Using VASP with PBE, we search for the biaxial strain in the (001) plane at which the mean nearest-neighbour distance of LaTiTaO6 (Pna2_1) equals 1.9861 Å within 0.0010 Å. The set of available settings is limited to -2.25, -1.5, -0.75 and 0 %.

We start at -0.75 %, which gives 1.9815 Å.

At this stage the value is too low. We know that stretching a crystal usually moves its atoms apart, so we move to 0 % and obtain 1.9856 Å. This is within the tolerance, so the search stops here.